# Finding the share of I replaced by Cl that gives CuI (zinc blende) a chosen volume per atom

Runs with PET-OMAD-S in UPET 0.3.1 are used to find the share of I replaced by Cl that brings the volume per atom of CuI (zinc blende) to 24.380 Å³, within 0.400 Å³. The choice is limited to 0, 25, 50, 75 and 100 %, since runs are possible only there.

The first run, at 75 %, gives 20.292 Å³. Too low, but a single run gives no direction. A second run at 100 % gives 18.479 Å³. A straight line through the last two runs reaches the target at about 19 %. The nearest available setting, 25 %, gives 24.322 Å³. The result is within the tolerance, and no further run is needed.